### Matching a desired Fermi velocity within crystals of space group Pmm2

Among 11 crystals of space group Pmm2, the one with a Fermi velocity of 2.55 ×10⁵ m/s, within 0.20 ×10⁵ m/s, was sought. The Fermi velocity was calculated for one candidate at a time with PBE in Quantum ESPRESSO. Values of the volume per atom, obtained in earlier calculations, are available for all candidates and are listed below.

| candidate | volume per atom (Å³) |
|---|---|
| ZrCrS2 | 16.1 |
| ZrWS2 | 16.0 |
| Co2NiRh | 11.9 |
| ZrMoS2 | 16.1 |
| AlInAsN | 18.8 |
| SnGeSiC | 18.6 |
| FeCoNi2 | 11.2 |
| ZnCdFeNi | 14.3 |
| TaNbCN | 11.2 |
| CoNiSiGe | 12.3 |
| TiCu2W | 14.3 |

Among crystals of space group Pmm2, a larger volume per atom has been found in earlier results to go mostly with a higher Fermi velocity, and the choice of candidates was guided accordingly.

1. The first candidate is SnGeSiC, whose Fermi velocity was calculated as 7.64 ×10⁵ m/s.
2. The target having been exceeded, FeCoNi2 was chosen for its smaller volume per atom of 11.2 Å³. Its calculation gave 2.64 ×10⁵ m/s.

With this, the sought crystal was found after two runs in total.